### Tuning the biaxial strain in the (010) plane to reach a chosen in-plane stress in SnO2 (Pbcn)

Which biaxial strain in the (010) plane brings the in-plane stress of SnO2 (Pbcn) to -3.0 GPa? We accept anything within 0.6 GPa. To find out, we run PBEsol in VASP 6.6.1. There are runs at -2, -1, +1 and +2 %. Those are the only settings we can use.

First try: +1 %. That gives 3.0 GPa. The value came out too high. What we know is that more stretching needs more tensile stress. So -2 % is the sensible next step. It gives -6.1 GPa.

A linear estimate from the last two points puts the target near -1.0 %. We run at -1 %, the closest available setting. That gives -3.0 GPa. That result falls inside the tolerance. The search ends here, with three runs in total.